This section searches for the pressure that gives Ca4SbBr2N (I-4m2) a change in volume per atom of -4.605 %, within 0.300 %, using PBEsol in VASP. Runs are limited to 1, 2, 3 and 4 GPa, and no other setting can be chosen.

Our first setting is 3 GPa. The result is -6.427 %. The value is too low. With only one run we cannot tell the direction, so we try 1 GPa next and get -2.394 %. A straight line through the last two runs reaches the target at about 2.1 GPa. The nearest setting available is 2 GPa, which gives -4.520 %. The result is within the tolerance, which ends the search.

The following table gives each run from the steps above, in the order in which they were made.

```
pressure (GPa)  change in volume (%)
3                             -6.427
1                             -2.394
2                             -4.520
```